**The volume per atom of LiCoO2 (R-3m) as a function of biaxial strain in the (0001) plane**

The question taken up next concerns LiCoO2 (R-3m): which biaxial strain in the (0001) plane gives it a volume per atom of 7.78 Å³, to within 0.02 Å³? It is settled by calculations with PBEsol in VASP 6.6.1. Calculations are available at -1.2, 0, +1.2 and +2.4 % and at no other settings.

We begin at 0 %, where the calculation yields 7.89 Å³. It is known that stretching a crystal usually gives it more volume. Given a value that is too high, the search turns to −1.2 %, where the result is 7.77 Å³. This lies within the tolerance of the target, and the search ends after two runs. If the runs are interpolated, the setting for exactly 7.78 Å³ comes out at about −1.10 %.